## Adjustment of biaxial strain in the (0001) plane to reach a chosen mean nearest-neighbour distance for Sc2TiAgN4 (P-6m2)

At which biaxial strain in the (0001) plane the mean nearest-neighbour distance of Sc2TiAgN4 (P-6m2) reaches 2.0579 Å, within 0.0010 Å, is determined below by a series of PBE calculations in VASP. The available runs are restricted to the settings -1.5, -1, -0.5 and 0 %.

The search starts at 0 %, where the result is 2.0653 Å.

It is known that stretching a crystal usually moves its atoms apart. With the present value too high, the appropriate next setting is −0.5 %, and it gives 2.0606 Å.

From the last two runs, a linear estimate puts the target at approximately −0.79 %. The next run is therefore at −1 %, the nearest setting available, and gives 2.0558 Å.

Neither −1 % nor −0.5 %, which are neighbours among the available settings, gives a result within the tolerance, although the target of 2.0579 Å lies between them. The nearest is −1 % with 2.0558 Å. Interpolating linearly, the target would be reached at about −0.78 %.